## Setting the strain along [0001] under uniaxial stress to hit a target maximum zone-centre phonon frequency without LO shift for InN (wurtzite)

To find the strain along [0001] under uniaxial stress that gives InN (wurtzite) a maximum zone-centre phonon frequency without LO shift of 533.33 cm⁻¹ (within 1.00 cm⁻¹), I ran VASP with PBE at several settings. The calculations can only be done at -1.5, 0, +1.5 and +3 %, so those are the values to pick from.

I started at 0 %. That gave 538.92 cm⁻¹. That was above the target, and one run can't show the direction. A second run at +3 % gave 524.13 cm⁻¹. A straight line through the two latest results hits the target near +1.1 %. The nearest setting is +1.5 %, and there the result was 532.77 cm⁻¹. So +1.5 % does it, with 532.77 cm⁻¹. In total I needed three runs.